Looking through crystals that contain tin for the right band gap

Which of 13 crystals that contain tin has a band gap of 3.649 eV, to within 0.100 eV? We calculate the band gap for one candidate at a time, using HSE06@PBE in GPAW 26.7.0. The crystal structures used here had already been relaxed with r2SCAN, which is a different method. The mean atomic mass is already known for all the candidates. It is listed below.

| candidate | mean atomic mass (u) |
|---|---|
| BaSnB2O6 (R-3) | 37.4 |
| SiGe4SnN8 (Pm) | 39.2 |
| HfSiSn2O8 (Immm) | 47.7 |
| GeSn2N4 (P2_1/m) | 52.3 |
| CaSnO3 (cubic perovskite) | 41.4 |
| ZrSnPb2O6 (Pm) | 72.0 |
| Ga4SnSe7 (Pc) | 79.2 |
| Ge5SnN8 (Pm) | 42.4 |
| ZrHfSiSnO8 (I-4m2) | 45.4 |
| Hf2SnPbO6 (Amm2) | 77.9 |
| Sn2TeS3 (C2) | 76.9 |
| CaCdSn2O6 (R3) | 48.6 |
| HfSnO4 (P4/mmm) | 60.2 |

We can use earlier results for crystals that contain tin here: those with a higher mean atomic mass mostly have a smaller band gap, so this guides the choice.

We begin with HfSnO4, which gives a band gap of 2.387 eV. The result is below the target, so the next candidate should have a lower mean atomic mass. We choose CaSnO3, with 41.4 u, and get 3.583 eV. The result is near enough to 3.649 eV, and this crystal is the one we wanted.